Mean nearest-neighbour distance of Ag6TeSe5 (P3m1) as a function of biaxial strain in the (0001) plane

At which biaxial strain in the (0001) plane does the mean nearest-neighbour distance of Ag6TeSe5 (P3m1) reach 2.5737 Å, to within 0.0010 Å? Calculations with MACE-MPA-0 in MACE 0.3.16 answer this. Calculations are limited to -4.5, -3, -1.5 and 0 %.

At 0 %, the first calculation gives 2.5897 Å. The value so far is too high. Since stretching a crystal usually moves its atoms apart, the next setting is -3 %, on the side this points to. It gives 2.5735 Å. The result is within the tolerance. The search is complete after two runs.